# Tuning the volume per atom of ZrHfN2 (P-6m2) by biaxial strain in the (11-20) plane

This entry tracks a search for the biaxial strain in the (11-20) plane that brings the volume per atom of ZrHfN2 (P-6m2) to 12.378 Å³, within 0.060 Å³, using PET-MAD-S 1.6 calculations in UPET 0.3.1. Bear in mind that we can only look at -3, -1.5, 0, +1.5 and +3 %, since those are the settings for which runs can be done here.

At 0 %, the starting point, the result is 11.773 Å³.

The value so far is too low. Since stretching a crystal usually gives it more volume, the next setting to try is +3 %, which gives 12.341 Å³.

The search is finished: the result lies within the tolerance, reached in two runs.